Using PBE+D3(BJ) in GPAW, I calculate the energy above the bulk of 14 sheets that contain iodine one by one until one comes to 0.560 J/m², within 0.020 J/m². Earlier calculations give the mean nearest-neighbour distance for each candidate, as listed here.

| candidate | form | mean nearest-neighbour distance (Å) |
|---|---|---|
| AsI3 | single layer | 2.871 |
| CdI2 | 4 layers | 2.998 |
| CdGeI4 | 3 layers | 3.000 |
| TiIN | 2 layers | 2.274 |
| HgI2 | single layer | 2.845 |
| Hf2As2IBr | 2 layers | 2.705 |
| PtPI | 2 layers | 2.557 |
| WMoAs2I2 | single layer | 2.642 |
| ZrPI | 2 layers | 2.697 |
| Sb2I3Cl3 | 2 layers | 2.818 |
| SnPbI6 | 2 layers | 2.944 |
| AlCuAsI | single layer | 2.495 |
| AlCuI4 | 3 layers | 2.752 |
| GaCuI4 | 3 layers | 2.785 |

For sheets that contain iodine, a larger mean nearest-neighbour distance has mostly gone with a lower energy above the bulk in earlier results, and this guides my choice. I start with GaCuI4. The calculation gives 0.274 J/m². Since the value is too low, I move to AlCuAsI, whose mean nearest-neighbour distance is smaller at 2.495 Å. The result is 0.602 J/m². I draw a straight line through the last two points and read off a mean nearest-neighbour distance of about 2.532 Å. Among those left, PtPI (2.557 Å) is nearest, and I get 0.812 J/m². With PtPI I am further from the target than before, against the rule of thumb. Mean nearest-neighbour distance is not all that matters here, and I keep searching. Since the value is too high, I move to AlCuI4, whose mean nearest-neighbour distance is larger at 2.752 Å. The result is 0.268 J/m². A straight line through the last two results puts the target at a mean nearest-neighbour distance of about 2.647 Å. Of the candidates left, WMoAs2I2 comes nearest (2.642 Å), and it gives 0.591 J/m². The last two results, joined by a straight line, point to a mean nearest-neighbour distance of about 2.653 Å. I pick ZrPI, the nearest remaining candidate with 2.697 Å, which gives 0.573 J/m². This is the crystal I was looking for, so the search ends after six runs.